The aim is to find the biaxial strain in the (100) plane at which the minimum direct gap of Si2GeO6 (C222) equals 6.27 eV to within 0.02 eV. Calculations were performed with HSE06@PBE in GPAW 26.7.0. Atomic positions and cell parameters were taken from earlier relaxations with PBEsol. Calculations are available only at -1.2, 0, +1.2 and +2.4 %.

Starting at 0 %, the calculation gives 6.40 eV. Since the result exceeds the target and one run does not indicate the direction, a second calculation was made at -1.2 %. It yields 6.50 eV. A straight line through the last two runs reaches the target at about +1.6 %. The nearest available setting is +1.2 %, which gives 6.27 eV. This is within the tolerance, and the search ends after three runs.

The runs are collected below in the order in which they were made.

| strain (%) | minimum direct gap (eV) |
|---|---|
| 0 | 6.40 |
| -1.2 | 6.50 |
| 1.2 | 6.27 |